**Search over share of Hg replaced by Cd for a target Debye temperature of HgSe (zinc blende)**

At which share of Hg replaced by Cd does HgSe (zinc blende) reach a Debye temperature of 152 K, within 2 K? This is determined by calculations with PBE in VASP. No runs are provided outside the set 0, 25, 50, 75 and 100 %.

A first calculation at 100 % gives 181 K.

The search started at an end of the setting range. That run gave a value above the target, so the remaining candidates all lie on one side of it. 75 % is next and gives 167 K.

A straight line through the last two runs reaches the target at about 48 %. The nearest available setting is 50 %, which gives 158 K.

Fitting a straight line to the last two results puts the target near 33 %. The run at 25 %, the closest available setting, gives 151 K.

The result matches 152 K within the tolerance. The search ends after four runs.